Among 10 crystals of space group Pmm2, I looked for one with a mean nearest-neighbour distance of 2.3984 Å, within 0.0400 Å. I calculated the mean nearest-neighbour distance with PBE+D3(BJ) in VASP 6.6.1, one candidate at a time.

The mean atomic mass of each candidate was already known. I list it below.

```json
[
  {"candidate": "ReWMo2S8", "mean atomic mass (u)": 68.2},
  {"candidate": "YAl3B4N8", "mean atomic mass (u)": 20.3},
  {"candidate": "InB3SbN3", "mean atomic mass (u)": 38.9},
  {"candidate": "V2BrClO2", "mean atomic mass (u)": 41.5},
  {"candidate": "Zr3HfSe8", "mean atomic mass (u)": 90.3},
  {"candidate": "MgSn5O6", "mean atomic mass (u)": 59.5},
  {"candidate": "InB3AsN3", "mean atomic mass (u)": 33.0},
  {"candidate": "Zn3HgTe2Se2", "mean atomic mass (u)": 101.2},
  {"candidate": "InB3PN3", "mean atomic mass (u)": 27.5},
  {"candidate": "Al2GaPN4", "mean atomic mass (u)": 26.3}
]
```

Earlier results show that, among crystals of space group Pmm2, a higher mean atomic mass mostly goes with a larger mean nearest-neighbour distance. This guided which candidate I tried next. The search began with InB3AsN3, which gave a mean nearest-neighbour distance of 1.5283 Å. The value lies below the target, so I went on to Zr3HfSe8, whose mean atomic mass is higher (90.3 u). It gave 2.5958 Å. The value lies above the target, so I went on to ReWMo2S8, whose mean atomic mass is lower (68.2 u). It gave 2.3940 Å. That matches the target of 2.3984 Å within the tolerance, which makes this crystal the one sought. The search took three runs.